Which of 11 crystals with the wurtzite structure has an elastic constant C12 of 45 GPa, to within 3 GPa? The elastic constant C12 is calculated with PBE+D3(BJ) in CP2K 2026.2, one candidate at a time.

The table lists the mean nearest-neighbour distance for each candidate, taken from earlier calculations.

```
candidate	mean nearest-neighbour distance (Å)
ZnS	2.3327
AlAs	2.4520
AlP	2.3564
CdS	2.5511
ZnSe	2.4569
InN	2.1779
LiCl	2.3451
AlN	1.8866
ZnTe	2.6454
InSb	2.8410
ZnO	1.9909
```

Among crystals with the wurtzite structure, a larger mean nearest-neighbour distance has mostly gone with a lower elastic constant C12 in earlier results. The search uses this as a guide, within crystals with the wurtzite structure.

First candidate: InSb. It gives 31 GPa.

Too low. The next candidate should have a smaller mean nearest-neighbour distance, so ZnTe (2.6454 Å) is tried. It gives 38 GPa.

On a linear estimate the target needs a mean nearest-neighbour distance of about 2.4498 Å. Among the remaining candidates, AlAs is closest at 2.4520 Å. Its result is 50 GPa.

Linear estimate from the last two results: a mean nearest-neighbour distance of about 2.5326 Å. The closest remaining candidate is CdS, at 2.5511 Å. It gives 49 GPa.

The search has come to an end with no match for 45 GPa. Judging by the results and the rule behind the search, the mean nearest-neighbour distance ought to be between 2.5511 Å and 2.6454 Å. None of the untried candidates sits in that band. Of those tried, CdS was nearest, with 49 GPa.